**Matching a target electronic permittivity within crystals that contain iodine**

The search covers 12 crystals that contain iodine. The goal is an electronic permittivity of 4.291 within 0.060, calculated for each candidate in turn with PBEsol in the unnamed code. The following table shows, for each candidate, the band gap that earlier calculations report.

| candidate | structure | band gap (eV) |
|---|---|---|
| AlGaI6O18 | P3 | 3.121 |
| AlI3O9 | P6_3 | 3.142 |
| Cs2PtI4 | P4/mmm | 1.453 |
| Cs2PtI3Cl | Amm2 | 1.460 |
| K4I3Cl | Im-3m | 3.503 |
| ScI3O9 | P6_3 | 3.266 |
| K4IBr2Cl | I4/mmm | 3.822 |
| CsSrI3 | cubic perovskite | 3.597 |
| TlI | rock salt | 1.771 |
| Cs3KI2Cl2 | I4/mmm | 4.074 |
| CaI2 | Pnnm | 3.339 |
| Na6CdI8 | Fm-3m | 2.571 |

The choice follows a trend from earlier results for crystals that contain iodine. Where the band gap is larger, the electronic permittivity is mostly lower.

First you compute CaI2 and get 3.988. That is too low, so the next candidate has a smaller band gap: AlGaI6O18, with 3.121 eV. It gives 4.512. A straight line through the last two results puts the target at a band gap of about 3.213 eV. Of the candidates left, ScI3O9 comes nearest with 3.266 eV, and it gives 4.331. That matches the target of 4.291, and the search ends after three runs.